**Sn2TeSe (P4/mmm): finding the biaxial strain in the (100) plane that gives the wanted volume per atom**

The task is to find the biaxial strain in the (100) plane that brings the volume per atom of Sn2TeSe (P4/mmm) to 30.520 Å³, within 0.040 Å³. Calculations with MACE-MPA-0 in MACE 0.3.16 answer it. We restrict the search to 0, +0.75, +1.5 and +2.25 %, since the setup allows runs at these settings only.

We begin with a run at 0 %, which gives 30.254 Å³. The result so far is too low. Since stretching a crystal usually gives it more volume, the search moves to +0.75 %, which gives 30.524 Å³.

This is within the tolerance, so the search ends. If we interpolate between the runs, exactly 30.520 Å³ falls at about +0.739 %.